### Finding the biaxial strain in the (0001) plane at which Cd5Se2S3 (R3m) reaches a target density

The question here is at which biaxial strain in the (0001) plane the density of Cd5Se2S3 (R3m) reaches 5.19 g/cm³, within 0.01 g/cm³. Calculations with PBEsol in VASP 6.6.1 are used to answer it. Within this work, runs are possible at 0, +1, +2 and +3 % and at no other settings.

First, +3 % is tried, giving 5.02 g/cm³.

It is known that stretching a crystal usually lowers its density. With the present value too low, the next run therefore uses +2 %, which yields 5.08 g/cm³.

The last two runs, joined by a straight line, place the target at about +0.2 %. At 0 %, the nearest setting to that, the result is 5.19 g/cm³.

Since this result is close enough to the target of 5.19 g/cm³, the search ends.